### Finding a target maximum gap near the Fermi level among point defects in crystals that contain lead

Which of these 10 point defects in crystals that contain lead has a maximum gap near the Fermi level of 0.60 eV, within 0.02 eV? To find out, we calculate the maximum gap near the Fermi level candidate by candidate, with PBE in CP2K. Earlier calculations provide the change in volume per atom of every candidate, which we collect here.

| candidate | crystal structure | defect | change in volume (%) |
|---|---|---|---|
| PbS | rock salt | Se-doped, cell of 32 atoms | 0.7 |
| ZrTiPb2O6 | P4mm | 16.7% P | 19.4 |
| Pb5Se3S2 | C2/m | Al-doped, cell of 30 atoms | -1.1 |
| PbSbS2Br | C2/m | Cl-doped, cell of 30 atoms | 2.4 |
| SnPb4S5 | Immm | 12.5% Li | -4.0 |
| Pb2TeS | R-3m | C-doped, −1.5% biaxial strain in the (0001) plane, cell of 28 atoms | -2.3 |
| PbSe | rock salt | 6.25% Ag | -2.0 |
| SnPbTeS | R3m | Ga-doped, cell of 28 atoms | -3.7 |
| Pb3Se2S | Immm | Al-doped, cell of 30 atoms | -1.5 |
| PbTe | rock salt | As-doped, cell of 32 atoms | -2.0 |

Earlier results for point defects in crystals that contain lead show that those with a larger change in volume per atom mostly have a larger maximum gap near the Fermi level. We use this to guide the choice of candidates.

For SnPb4S5 with 12.5% Li, the first crystal we calculate, the maximum gap near the Fermi level is 0.29 eV. Since the value is too low, the next candidate should have a larger change in volume per atom. We take Cl-doped PbSbS2Br, with 2.4 %, which gives 0.98 eV. The last two results give a linear estimate. The target should lie at a change in volume per atom of about -1.1 %. Among those left, Al-doped Pb5Se3S2 is closest at -1.1 %. It yields 0.60 eV. That matches the target of 0.60 eV, so this is the crystal we wanted, and the search is complete after three runs.